# Adjusting pressure to bring AlGaIn2N4 (P3m1) to a target minimum direct gap

Question: at which pressure does the minimum direct gap of AlGaIn2N4 (P3m1) reach 0.55 eV, within 0.01 eV? I answer it with revPBE calculations in SIESTA 5.4.2. My calculations are restricted to 0, 3, 6, 9 and 12 GPa, so the answer has to come from those runs.

Run 1, at 6 GPa, gives 0.71 eV. Too high. With a single run I cannot tell the direction, so I make a second run at 3 GPa, which gives 0.64 eV. A straight line through the last two runs reaches the target at about -0.9 GPa. The nearest available setting is 0 GPa, which gives 0.55 eV. This is close enough to 0.55 eV, and the search ends.